I wanted to know at which biaxial strain in the (100) plane the volume per atom of RhRu (C2/m) reaches 13.9 Å³, within 0.1 Å³. I answered this with calculations using PET-MAD-S 1.6 in UPET. Calculations are possible at -1.6, -0.8, 0, +0.8 and +1.6 % only, and at no other setting.

My first run was at 0 %, and the result is 13.6 Å³. So far the value is too low. Since stretching a crystal usually gives it more volume, I moved to +0.8 %, which gives 13.7 Å³. Drawing a straight line through the last two points puts the target at about +2.40 %. At +1.6 %, the closest available setting, the result is 13.9 Å³. That result lies close enough to the target of 13.9 Å³, and the search stops after three runs.